# Finding the strain along [001] under uniaxial stress that gives TiSi3C4 (P-4m2) the volume per atom we want

The question here is simple: which strain along [001] under uniaxial stress gives TiSi3C4 (P-4m2) a volume per atom of 11.396 Å³, to within 0.010 Å³? We answer it step by step with GFN1-xTB calculations in tblite 0.8.0. Each calculation has to use one of the settings listed here: -1.2, 0, +1.2 and +2.4 %.

A first run at 0 % returns 11.317 Å³. So far the value is too low. Since stretching a crystal usually gives it more volume, the next setting to try is +1.2 %, which gives 11.370 Å³. The direction was right and the step too small, so we try +2.4 % next. It gives 11.425 Å³. No setting meets the tolerance. The target of 11.396 Å³ falls between the results for +1.2 % and +2.4 %, which are next to each other in the list of settings. Of these, +1.2 % comes closest, giving 11.370 Å³. Drawing a straight line between the two results suggests the target would be reached at roughly +1.8 %.